# GaP (zinc blende): setting the volume per atom by varying the share of P replaced by Sb

For GaP (zinc blende), the share of P replaced by Sb is sought at which the volume per atom comes to 26.6 Å³ (within 0.4 Å³). Calculations with HSE06 in the unnamed plane-wave code were used for this. Calculations can be carried out at 0, 25, 50, 75 and 100 % only.

The first run, at 50 %, gives 24.4 Å³.
Too low a value is obtained. To find the direction, a further run was made at 75 %, with a result of 26.6 Å³.
With this, the tolerance is satisfied and the search was stopped.